The task is to identify which of 14 crystals of four elements has a minimum direct gap of 3.952 eV within 0.100 eV. Candidates are calculated one after another with r2SCAN, using VASP.

For each candidate, the mean nearest-neighbour distance has been obtained in earlier calculations. These values are collected in the table below.

| candidate | mean nearest-neighbour distance (Å) |
|---|---|
| Li2ScSbS4 (C2/m) | 2.633 |
| HfSi3Ge2N8 (C2) | 1.765 |
| AlAgSeS (I2_12_12_1) | 2.370 |
| SrCaHf2O6 (I-42m) | 2.159 |
| Sr2HfTiO6 (Fm-3m) | 2.141 |
| K4ZnAsP (R3m) | 2.862 |
| Sr2ZrHfO6 (P4/mmm) | 2.228 |
| ZnAlGaS4 (I-4) | 2.276 |
| HfTiN2O (I4mm) | 1.927 |
| Cs2PtBr3F3 (Fmm2) | 2.468 |
| Mg4SiSnO8 (F-43m) | 1.868 |
| Zr2HfTiO8 (Cm) | 2.008 |
| Li8SiSnO8 (Amm2) | 1.840 |
| MgGe2SeS2 (I4/mmm) | 2.688 |

For crystals of four elements, a larger mean nearest-neighbour distance has been found in earlier results to go mostly with a smaller minimum direct gap, and the selection was guided accordingly.

For Zr2HfTiO8, the first candidate, the minimum direct gap is calculated to be 3.507 eV.

As the value falls short of the target, a candidate with a smaller mean nearest-neighbour distance is chosen, namely Mg4SiSnO8 (1.868 Å), which yields 3.965 eV.

This crystal is thus the one sought, and no further candidates were calculated. In total, two runs were made.